This entry records a search among 14 crystals of space group I-4m2 for one with a mean nearest-neighbour distance of 2.63 Å, within 0.03 Å. Candidates are calculated one after another with r2SCAN, using the unnamed code.

The table below gives the known mean atomic mass of every candidate.

```
candidate	mean atomic mass (u)
SrZnCuGe2	72
In5As2P3	82
Cd3SeS2	80
TaWO4	71
HfTi2TaN4	64
Cu2AgIr	107
VRuN	55
Zr4CN2	58
In2CuAsSe2	88
HfTiO4	48
Nb4CN2	59
Al3Ga2As5	60
TiSnO4	38
AlSb	74
```

Among crystals of space group I-4m2, a higher mean atomic mass has mostly gone with a larger mean nearest-neighbour distance in earlier results. The search uses this to pick the next candidate.

1. The search starts with VRuN, which gives 1.99 Å.
2. Since this lies below the target, the next candidate is In2CuAsSe2, with a higher mean atomic mass of 88 u. It gives 2.53 Å.
3. The result falls short of the target, so a crystal with a higher mean atomic mass is needed. Cu2AgIr, with 107 u, gives 2.63 Å.

This is the crystal that matches 2.63 Å, so the search finishes here.